At what share of P replaced by Sb is the density of Ga2BP3 (Cc) equal to 4.0 g/cm³, within 0.1 g/cm³? We settle this with PET-MAD-S 1.6 calculations in UPET. In this set of calculations, runs are possible at 0, 33.3, 50, 83.3 and 100 % and nowhere in between.

At 83.3 %, the first result is 5.6 g/cm³. Too high so far. A second run at 100 %, to learn the direction, gives 5.8 g/cm³. That step went the wrong way, so we try 33.3 %, on the other side. It gives 4.9 g/cm³. Closer, but short of the target, so the next run is at 0 %, a bit further. Result: 4.0 g/cm³. That meets the target, so we stop after four runs.

The table below lists all the runs described above, in the order they were made.

\begin{tabular}{lr}
\hline
share replaced (\%) & density (g/cm³) \\
\hline
83.3 & 5.6 \\
100 & 5.8 \\
33.3 & 4.9 \\
0 & 4.0 \\
\hline
\end{tabular}